# Searching crystals of three elements for a target effective electron mass

Among 8 crystals of three elements, we look for an effective electron mass of 0.58 mₑ within 0.01 mₑ, computing each candidate with RPBE in GPAW 26.7.0. A relaxation with r2SCAN precedes these calculations and fixes the structures. For each candidate, the minimum direct gap is known from earlier calculations. The table lists these values.

| candidate | structure | minimum direct gap (eV) |
|---|---|---|
| In2Pb2O5 | Ima2 | 1.40 |
| B2PN | P3m1 | 0.98 |
| SiGeO4 | I-4 | 5.10 |
| LuVS4 | I4_1/amd | 0.76 |
| YAlO3 | Cm | 2.40 |
| AlIn5P6 | Cm | 1.07 |
| SrTiO3 | cubic perovskite | 2.29 |
| SnSiO4 | I-4 | 3.72 |

Among crystals of three elements, a larger minimum direct gap mostly goes with a larger effective electron mass, according to earlier results. We use this to pick the next candidate.

The first candidate is YAlO3, and its effective electron mass comes out as 0.76 mₑ. Since the result is too high, we go to a smaller minimum direct gap: B2PN, at 0.98 eV, gives 0.42 mₑ. A straight line through the last two results puts the target at a minimum direct gap of about 1.65 eV. Among the remaining candidates In2Pb2O5 comes nearest (1.40 eV), and it gives 0.43 mₑ. The result lies below the target. We move to a larger minimum direct gap and choose SrTiO3 (2.29 eV), which yields 0.58 mₑ. That is within the tolerance, so the search has found its crystal.